The question is which thickness of a film with (11-20) faces brings the surface energy of SrSi2 (CdI2 type) to 0.729 J/m², within 0.005 J/m². Calculations with PBEsol in VASP 6.6.1 answer it. The available settings are 4, 5.9, 7.9 and 9.9 Å. No others can be run.

At 7.9 Å, the first result is 0.740 J/m². Too high. A probe at 9.9 Å is needed to find the direction. It yields 0.728 J/m². This meets the target of 0.729 J/m² within the tolerance. The search stops after two runs.